We searched for the pressure that brings the lattice parameter a of Re (hcp) to 2.728 Å within 0.001 Å, using PBEsol in GPAW. No setting other than 0, 2.5, 5, 7.5 and 10 GPa can be run.

The run at 2.5 GPa comes first and gives 2.744 Å. The current value is too high. Pressure usually shortens the lattice parameters, so 5 GPa is the next choice, and it gives 2.739 Å. A straight line through the last two runs reaches the target near 10.5 GPa. The nearest available setting, 10 GPa, gives 2.728 Å. The target, 2.728 Å, is met within tolerance, and the search ends.